This search goes through 11 films that contain beryllium looking for an ionisation energy of 5.75 eV, within 0.08 eV. We run HSE06@PBE in GPAW on one candidate at a time. For the geometry, we relied on structures relaxed earlier with PBE. Earlier calculations already give the band gap of each candidate, listed below.

| candidate | crystal structure | film | band gap (eV) |
|---|---|---|---|
| ZnBe3O4(010) | Amm2 | 17.0 Å | 4.18 |
| ZnBeSe2(110) | I-42d | 3.9 Å | 4.03 |
| BeTe(11-20) | wurtzite | 4.0 Å | 3.72 |
| BeCdHgTe3(11-20) | P3m1 | 6.7 Å | 1.98 |
| ZnBeTeS(11-20) | R3m | 7.8 Å | 2.77 |
| MgBeO2(11-20) | P3m1 | 9.1 Å | 5.09 |
| LiBeP(100) | P4/nmm | 9.0 Å | 2.02 |
| LiBeAs(100) | P4/nmm | 9.4 Å | 1.70 |
| Zn3Be3Se2S4(010) | Cm | 16.8 Å | 3.73 |
| Li3Be5Ag2As5(100) | – | 9 Å, Ag at the surface | 1.04 |
| MgBe2Pb2S5(100) | C2/m | 19.3 Å | 1.02 |

Earlier results for films that contain beryllium show that those with a larger band gap mostly have a higher ionisation energy. We use this to guide the choice. Starting with LiBeAs(100), we get an ionisation energy of 4.55 eV. The result is below the target, so the next pick has a larger band gap. That is BeTe(11-20), with 3.72 eV, and it gives 6.38 eV. Going by a linear estimate from the last two results, the target lies at a band gap of about 3.02 eV. The best match left is ZnBeTeS(11-20) at 2.77 eV, giving 5.80 eV. This crystal meets the target of 5.75 eV, which completes the search.